The question for this part of the work was which of 13 films with (11-20) faces reaches a surface energy of 2.841 J/m², within 0.100 J/m². We answered it with PBEsol calculations in GPAW, one candidate after another. Previous calculations provide the mean nearest-neighbour distance for all candidates, which are summarised in the table that follows.

```
candidate         crystal structure    film  mean nearest-neighbour distance (Å)
AlBN2(11-20)                   P3m1   7.1 Å                                 1.59
LuB2(11-20)                  P6/mmm   6.4 Å                                 1.99
Pb2TeS(11-20)                  P3m1   6.5 Å                                 2.77
CoCu(11-20)                    R-3m   4.9 Å                                 2.37
HfSiC2(11-20)                   R3m   6.6 Å                                 1.92
ZnSnN2(11-20)                  P3m1   6.8 Å                                 1.97
Co2AsI(11-20)                 P-6m2  10.8 Å                                 2.39
ScB2(11-20)                  P6/mmm   7.8 Å                                 1.96
MgGeSb2(11-20)                 P3m1   8.9 Å                                 2.63
TaNbC(11-20)                   P3m1   6.2 Å                                 2.10
SrAl2Si2(11-20)               P-3m1   8.4 Å                                 2.60
TiNb4AlC2(11-20)              P-6m2   7.7 Å                                 2.28
Sn2PbSe3(11-20)               P-3m1   8.5 Å                                 2.78
```

Since earlier work on films with (11-20) faces found that a larger mean nearest-neighbour distance usually accompanies a lower surface energy, the candidates were chosen with this in mind.

The search opened with ScB2(11-20), which gave 3.272 J/m². This is too high, so we turned next to a crystal with a larger mean nearest-neighbour distance, namely TaNbC(11-20), whose mean nearest-neighbour distance is 2.10 Å. It gave 3.645 J/m². Contrary to the trend we had relied on, TaNbC(11-20) moved the result away from the target, which tells us that more than the mean nearest-neighbour distance is at work. We went on with the search. Since the value lay above the target, the next candidate was Co2AsI(11-20), which has a larger mean nearest-neighbour distance of 2.39 Å, and its calculation returned 0.601 J/m². A linear estimate from the latest two points places the target at a mean nearest-neighbour distance of about 2.18 Å, and TiNb4AlC2(11-20), whose mean nearest-neighbour distance of 2.28 Å is closest among those left, gave 2.796 J/m². With this result the sought crystal had been found, and no further candidates were examined.